Screening crystals that contain tungsten for a target formation energy

This section searches 9 crystals that contain tungsten for one with a formation energy of -1.0603 eV/atom, within 0.0300 eV/atom, calculating one candidate at a time with PBE+D3(BJ) in GPAW. Already available for all candidates is the mean atomic mass, listed here.

| candidate | mean atomic mass (u) |
|---|---|
| WMo3Te7Se (Pm) | 120 |
| ReWSe4 (Pm) | 114 |
| Ta2PtWSe8 (P3m1) | 114 |
| Hf2W2Se3S5 (P3m1) | 93 |
| Re3WSe5S3 (Pm) | 103 |
| ZrWMo2S8 (Pmm2) | 60 |
| Zr2WMoS8 (P3m1) | 60 |
| TiW3Se6S2 (Pm) | 95 |
| TiWO4 (P-6m2) | 49 |

Guiding the choice is a trend seen in earlier results for crystals that contain tungsten: a higher mean atomic mass mostly goes with a higher formation energy.

1. A first calculation, for WMo3Te7Se, yields a formation energy of -0.2432 eV/atom.
2. Since the result is too high, the next candidate has a lower mean atomic mass. TiW3Se6S2, with 95 u, gives -0.7354 eV/atom.
3. With the value above the target, Hf2W2Se3S5 is tried next for its lower mean atomic mass of 93 u. The result is -0.9759 eV/atom.
4. Too high. Moving to a lower mean atomic mass, the next choice is ZrWMo2S8 (60 u), which yields -1.0493 eV/atom.

With this crystal found, the search is complete after four runs.